Which of 9 crystals of three elements has an elastic constant C12 of 35 GPa, to within 5 GPa? To answer this, candidates are calculated one after another with PBE in GPAW 26.7.0. The candidates and their volume per atom, as known from earlier calculations, are given in the table below.

```
candidate	structure	volume per atom (Å³)
NbAlFe2	Heusler	13.0
CsHgF3	cubic perovskite	20.4
ZrAlCu2	Heusler	15.3
Mg2ZnAg	Heusler	18.2
IrMoSi	half-Heusler	16.7
NiMoSi	half-Heusler	14.7
Zn2CdTe3	P3m1	31.5
CaRh2O4	spinel	12.9
AlInO3	cubic perovskite	10.3
```

Since earlier results for crystals of three elements show a lower elastic constant C12 mostly where the volume per atom is larger, the candidates are chosen with this in view.

1. The first calculation, for NiMoSi, gives 152 GPa.
2. Since the result is too high, the search moves to a larger volume per atom. The candidate Zn2CdTe3, whose volume per atom is 31.5 Å³, gives 27 GPa.
3. This is too low, so a crystal with a smaller volume per atom is taken next. The choice is Mg2ZnAg, with a volume per atom of 18.2 Å³, and it gives 53 GPa.
4. The value is above the target. A larger volume per atom is therefore sought, and CsHgF3 (20.4 Å³) is calculated next, giving 34 GPa.

This crystal therefore meets the target of 35 GPa, and the search concludes after four runs.